At which strain along [11-20] under uniaxial stress does the basal-plane lattice thermal conductivity at 300 K of Li2ZrN2 (P-3m1) reach 13.62 W/(m K), within 0.20 W/(m K)? We answer this with PBEsol calculations in VASP. Only -1, 0, +1 and +2 % can be chosen as settings for a run.

We begin with 0 %, which gives 17.16 W/(m K). That is too high, and from a single run we cannot tell which way to go. A second run at +1 % gives 15.24 W/(m K). A straight line through the last two runs reaches the target at about +1.8 %. The nearest setting available is +2 %, and it gives 13.72 W/(m K). This is close enough to 13.62 W/(m K), so the search is complete after three runs.

Here are the runs from this section once more, in the order in which they were done.

| strain (%) | basal-plane lattice thermal conductivity at 300 K (W/(m K)) |
|---|---|
| 0 | 17.16 |
| 1 | 15.24 |
| 2 | 13.72 |